Calculations with MACE-MPA-0 in MACE are used to find the biaxial strain in the (11-20) plane at which ZnCdSeS (P3m1) attains a mean nearest-neighbour distance of 2.4995 Å, to within 0.0020 Å. Runs can be carried out at -1.5, 0, +1.5 and +3 %, and at no other setting.

Starting at -1.5 %, the calculation returns 2.4522 Å. The value obtained so far is too low. Since stretching a crystal usually moves its atoms apart, the next run uses +1.5 %, which gives 2.4823 Å.

A linear estimate from the last two results places the target near +3.2 %. The closest setting available, +3 %, yields 2.4991 Å. This value lies within the tolerance of the target, so the search stops here.